### Search over pressure for a target density in TiN (rock salt)

We looked for the pressure at which TiN (rock salt) has a density of 5.63 g/cm³, to within 0.01 g/cm³, using PBEsol in VASP. Only the settings 0, 3, 6, 9 and 12 GPa were available for the runs.

Starting at 0 GPa, we obtained 5.52 g/cm³.

Because pressure raises the density and the last result was too low, the next setting followed directly: 3 GPa. Its run gave 5.58 g/cm³.

A linear estimate from the last two runs gave about 5.5 GPa. At 6 GPa, the nearest available setting, the result was 5.63 g/cm³.

That result met the target of 5.63 g/cm³, and no further runs were made.